To find where the in-plane stress of La3Ni2B2N3 (I4/mmm) comes to 5.9 GPa, within 0.6 GPa, we vary the biaxial strain in the (001) plane and calculate each setting with PBEsol in VASP. Only the settings -2.4, -1.2, +1.2 and +2.4 % are available for calculation.

Starting at −2.4 %, we get −6.2 GPa.

So far the result is too low, and physics points the way: more stretching needs more tensile stress. The search therefore tries −1.2 % and obtains −3.2 GPa.

A linear estimate places the target around +2.4 %. We take the nearest setting, +2.4 %, and obtain 5.6 GPa.

This result lies close enough to the target of 5.9 GPa, and the search ends after three runs.